## Identifying a crystal among crystals that contain titanium with a required density of states near the Fermi level

The aim is to find, among 12 crystals that contain titanium, a crystal whose density of states near the Fermi level is 0.347 states/eV per atom to within 0.020 states/eV per atom. Candidates are calculated one after another using PBE in VASP 6.6.1. For each candidate, the mean nearest-neighbour distance has already been calculated. These values are as follows.

| candidate | mean nearest-neighbour distance (Å) |
|---|---|
| TiPd (Pmma) | 2.740 |
| TiV2C3 (P-3m1) | 2.097 |
| TiAl3Ni2 (P-3m1) | 2.558 |
| TiTaNb3Ru5 (Pm) | 2.647 |
| Hf2Ti3C2N3 (Imm2) | 2.173 |
| Hf2TiNbSi4 (Pmmm) | 2.664 |
| TiPbAsN (P3m1) | 2.327 |
| Hf3TiN4 (I4/mmm) | 2.237 |
| TiCr3Si4 (R3) | 2.353 |
| Ti2NbRu4Mo (Pmmm) | 2.659 |
| ZrTi2TaN4 (P4mm) | 2.122 |
| TiMoPb2O6 (P4/mmm) | 2.135 |

Among crystals that contain titanium, a larger mean nearest-neighbour distance has in earlier results mostly gone together with a higher density of states near the Fermi level. The search makes use of this tendency. The first result, for Ti2NbRu4Mo, is 0.883 states/eV per atom. The value lies above the target. Moving to a smaller mean nearest-neighbour distance, the next choice is Hf2Ti3C2N3 (mean nearest-neighbour distance: 2.173 Å), with the result 0.349 states/eV per atom. Since the value is sufficiently close to the target of 0.347 states/eV per atom, this is the crystal that was being looked for. The search required two runs.